**NiPt4Mo2Si5 (Pm): finding the strain along [001] under uniaxial stress for a given transverse strain**

For NiPt4Mo2Si5 (Pm), which strain along [001] under uniaxial stress gives a transverse strain of -0.65 %, within 0.07 %? Each run is a PET-OMat-S calculation in UPET. The set of possible settings is fixed. It consists of -2, -1, +1 and +2 %.

The search begins at +1 %, with a result of -0.34 %.

Because a crystal that is stretched in one direction usually shrinks across it and the current value is too high, the next setting to try is +2 %. This yields -0.67 %.

That meets the tolerance, and the search stops after two runs.